The search varies the shear strain between [0001] and [11-20] until the band gap of GaN (wurtzite) matches 1.516 eV within 0.010 eV, using WC in FLEUR. The crystal structures come from an earlier relaxation with a different method, PBE. Runs are possible at 0, +1.8, +3.6 and +5.4 % only.

Starting at +5.4 %, the calculation gives 1.492 eV. The opening run takes the outermost setting and falls short of the target. No setting lies further out, so the next candidate is +3.6 %. It gives 1.552 eV. The search ends without a match. The results for +3.6 % and +5.4 %, two adjacent settings, enclose 1.516 eV but both miss the tolerance. Of the two, +5.4 % comes closest with 1.492 eV. Interpolating linearly between them gives an estimate of about +4.7 %.